Matching a set defect formation energy within a group of tellurium vacancies

Which of 10 tellurium vacancies has a defect formation energy of 1.84 eV, within 0.04 eV? We calculate the defect formation energy for one candidate at a time. Each run uses PBE+D3(BJ) in Quantum ESPRESSO. The table below lists the outward shift of the neighbours of each candidate from earlier calculations.

```
candidate,crystal structure,defect,mean outward shift of neighbours (Å)
PbBi4Te7,P-3m1,"Te vacancy (site 3 of 4), cell of 35 atoms",-0.21
AlCuSb2Te5,P3m1,"Te vacancy (site 1 of 5), cell of 35 atoms",0.13
BiSb3Te6,R3m,"Te vacancy (site 6 of 6), cell of 29 atoms",-0.15
Bi3SbTe6,R3m,"Te vacancy (site 4 of 6), cell of 29 atoms",-0.22
Te,P3_121,"Te vacancy, cell of 26 atoms",-0.22
Bi2Te3,R-3m,"Te vacancy (6-fold site), −2.25% biaxial strain in the (0001) plane, cell of 34 atoms",-0.16
BiSbTe3,R-3m,"Te vacancy (next to 6 Sb), cell of 29 atoms",-0.12
Bi5SbTe5Se,P3m1,"Te vacancy (site 1 of 5), cell of 35 atoms",-0.12
GaIn3Te2Se2,P3m1,"Te vacancy (site 1 of 2), cell of 31 atoms",-0.36
Ga2In2TeSe3,P3m1,"Te vacancy, −3% biaxial strain in the (0001) plane, cell of 31 atoms",-0.35
```

The choice is guided by earlier results for tellurium vacancies. In those, the outward shift of the neighbours and the defect formation energy mostly increase together. A larger outward shift of the neighbours therefore points to a higher defect formation energy.

We start with the Te vacancy in BiSbTe3. The result is 1.99 eV.

The last result is too high. We therefore try the Te vacancy in BiSb3Te6, whose outward shift of the neighbours of -0.15 Å is smaller. This gives 1.87 eV.

This crystal meets the tolerance. The search ends after two runs.